**Thickness of a film with (10-10) faces as a handle on the mean nearest-neighbour distance of Sc (hcp)**

The task is to find the thickness of a film with (10-10) faces that brings the mean nearest-neighbour distance of Sc (hcp) to 3.1998 Å, within 0.0010 Å, using SevenNet-l3i5 in SevenNet 0.13.0. Before guessing, remember that the setting can only be 8.6, 11.5, 14.4 and 17.2 Å, because those are the runs we are able to do.

At 11.5 Å, the first calculation comes out at 3.1971 Å. Too low, then. With a single point there's no telling which direction helps, so we try 17.2 Å and get 3.2070 Å. Somewhere between 11.5 Å and 17.2 Å the target must be crossed, so we take 14.4 Å and get 3.2003 Å. That is within the tolerance, so we stop.